Candidate by candidate, MACE-MPA-0 calculations in MACE 0.3.16 test 9 crystals of space group P2/m for a density within 0.300 g/cm³ of 5.899 g/cm³. The search can draw on the mean atomic mass, known for all candidates and listed below.

```
candidate    mean atomic mass (u)
WMo3N4                         66
TaNbSe5                        96
Ta12AlAgPt2                   169
LuSc2InN4                      54
Ti2TaNbMo4                     94
Al5Hg                          56
TaNb7N8                        59
Y2ScInN4                       49
Ni3Pt                          93
```

Earlier data on crystals of space group P2/m suggest that the mean atomic mass and the density rise together: a higher mean atomic mass mostly comes with a higher density. The choice of candidates follows this. First up is LuSc2InN4, yielding 7.424 g/cm³. That is too high, so we pick a crystal with a lower mean atomic mass: Y2ScInN4, with 49 u. It gives 6.079 g/cm³. That matches the target of 5.899 g/cm³, and the search ends after two runs.